The question for this entry: at which biaxial strain in the (0001) plane does the minimum direct gap of Al2InN3 (P3m1) reach 0.781 eV, within 0.020 eV? We answer it with PBEsol calculations in VASP. Runs are possible only at -4.5, -3, -1.5 and 0 %.

Our first setting is 0 %. It gives 1.136 eV. Because the first run already used an extreme setting and its value was too high, the search can only move in one direction. We tried -1.5 % next, which gives 1.058 eV.

The value moved toward the target but did not reach it, so we push on to -3 %. The result is 0.945 eV. A linear estimate from the last two runs points to about -5.2 %. We run at the closest available setting, -4.5 %, and get 0.794 eV. This is within the tolerance, and the search is complete after four runs.